## The density of ZrHfTi2O8 (C222) as the strain along [010] under uniaxial stress is varied

The aim was a density of 5.401 g/cm³ for ZrHfTi2O8 (C222), within 0.004 g/cm³, by varying the strain along [010] under uniaxial stress. Calculations used PBEsol in VASP 6.6.1. Only -2, -1, 0, +1 and +2 % are available as settings for the runs.

The run at +1 % gives 5.369 g/cm³. It is known that stretching a crystal usually lowers its density. The result so far was too low, so the next setting was 0 %. This gave 5.389 g/cm³. From a straight line through the last two results, the target lies at about -0.6 %. At -1 %, the closest setting, the value is 5.410 g/cm³. The search ended without a setting that meets the tolerance. The results for the neighbouring settings -1 % and 0 % bracket the target of 5.401 g/cm³, yet both miss it. -1 % comes closest, at 5.410 g/cm³. A linear fit between the two points crosses the target at about -0.6 %.